A step-by-step screen of crystals that contain oxygen for a wanted mean nearest-neighbour distance

The task is to pick out, from 14 crystals that contain oxygen, one that has a mean nearest-neighbour distance of 2.097 Å within 0.020 Å. We calculate the mean nearest-neighbour distance for a single candidate at a time with vdW-DF-cx, run in SIESTA. For each candidate the mean atomic mass is known in advance, as the following table shows.

```
candidate  structure  mean atomic mass (u)
KLaIrO4         I4mm                    62
Ca2SiO4       I4/mmm                    25
CrFeO3           R3c                    31
Rb3TaO8        I-42m                    47
ScSbO3           R3m                    43
SnPbO3          Amm2                    75
Mg3Zn2O5        R-3m                    28
Ba2ZrPbO6     P4/mmm                    67
Ti2GeO6         C222                    29
TiZnCl2O2       Pmm2                    36
TaNbO5          Cmcm                    51
Rb2PbO3       Cmc2_1                    71
SnPbO3        P4/mbm                    75
Li2ZnO2       P2_1/c                    22
```

Earlier work on crystals that contain oxygen shows a trend that helps here, since a higher mean atomic mass tends to come with a larger mean nearest-neighbour distance. Following this trend, we can pick the next candidate more sensibly.

1. To get started, we calculate Ti2GeO6 and obtain 1.780 Å.
2. To bring the value up toward the target, we pick a crystal with a higher mean atomic mass, namely Ba2ZrPbO6 with 67 u. It yields 2.276 Å.
3. From a linear estimate based on the last two results, the target lies at a mean atomic mass of about 53 u. Among those left, TaNbO5 is nearest (51 u) and gives 1.908 Å.
4. Estimate by straight line: mean atomic mass ≈ 59 u. Next KLaIrO4 (62 u): 2.116 Å.

Since this result falls within the tolerance, we have found the crystal that matches 2.097 Å, after four runs.